The task is to find which of 12 crystals that contain cobalt has a density of states near the Fermi level of 0.538 states/eV per atom, within 0.020 states/eV per atom. The density of states near the Fermi level is calculated one candidate at a time with r2SCAN in the unnamed code. For the crystal structures, a relaxation with another method, PBE, was done first.

The table below gives the mean atomic mass of each candidate, which was known in advance.

| candidate | structure | mean atomic mass (u) |
|---|---|---|
| GaTlCo4Re2 | R-3m | 110.3 |
| Co2IrSi6 | Immm | 53.2 |
| Co2Au3 | R-3m | 141.8 |
| CoCuSi4 | R-3m | 39.1 |
| Co2CuPd | P4mm | 72.0 |
| TaCo3Ir3Mo | Pm | 128.8 |
| Fe4Co | I4/m | 56.5 |
| AlGaCo2Cu2As2 | Pm | 61.4 |
| CoMo2S4 | C2/m | 54.2 |
| Co2NiSi6 | I4/mmm | 38.3 |
| MnFeCo | I4mm | 56.6 |
| MnCoNiPd | Pmmm | 69.7 |

For crystals that contain cobalt, earlier results suggest a trend: the mean atomic mass and the density of states near the Fermi level tend to rise together, so those with a higher mean atomic mass mostly have a higher density of states near the Fermi level. This guides which one to pick.

The first candidate is Co2Au3, and its density of states near the Fermi level comes out at 0.681 states/eV per atom. The value is too high. Going to a lower mean atomic mass leads to GaTlCo4Re2 at 110.3 u, which gives 0.927 states/eV per atom. Against expectation, the result for GaTlCo4Re2 is further from the target. The mean atomic mass is evidently not the whole story, so the search continues. Since the value is too high, Co2IrSi6 follows, with its lower mean atomic mass of 53.2 u. The result is 0.310 states/eV per atom. Drawing a straight line through the last two points, the target should lie near a mean atomic mass of 74.3 u. The closest remaining candidate is Co2CuPd at 72.0 u, which gives 0.635 states/eV per atom. The last two results, joined by a straight line, reach the target at a mean atomic mass near 66.4 u. MnCoNiPd is the nearest remaining candidate, at 69.7 u, and comes out at 0.521 states/eV per atom. This is close enough to the target of 0.538 states/eV per atom, so the search ends here, after five runs.